For Ta2Nb2Si3Ge (Pm), the biaxial strain in the (001) plane giving a volume per atom of 15.80 Å³, within 0.02 Å³, was sought. The runs used PBEsol in GPAW. Runs were available for -1.5, -0.75, 0, +0.75 and +1.5 %, and only for these.

The run at -1.5 % came first and yielded 15.67 Å³.

-0.75 % was run next and gave 15.79 Å³. It lay on the side indicated by physics, since stretching a crystal usually gives it more volume and the value so far had been too low.

This lay close enough to 15.80 Å³, and the search was ended after two runs.